The task is to find which of 11 crystals of the CsCl type has a Fermi velocity of 2.97 ×10⁵ m/s, within 0.10 ×10⁵ m/s. The Fermi velocity is computed with WC in ABINIT, one candidate at a time.

The volumes per atom of the candidates, known from earlier calculations, are as follows:

```
candidate  volume per atom (Å³)
AgPt                       16.0
AlPt                       14.4
TiRu                       14.2
YTl                        26.1
HfRu                       16.6
NbRu                       15.6
ZrRu                       17.0
YMg                        26.6
YHg                        24.7
TaRu                       15.6
YZn                        21.9
```

Among crystals of the CsCl type, a larger volume per atom has mostly gone with a lower Fermi velocity in earlier results, and this guides which candidate to try next.

First up is TiRu, with a calculated Fermi velocity of 6.59 ×10⁵ m/s. Since the value is too high, the next choice is YZn, whose volume per atom of 21.9 Å³ is larger. It yields 2.92 ×10⁵ m/s. This crystal falls within the tolerance of the target, so the search ends with it.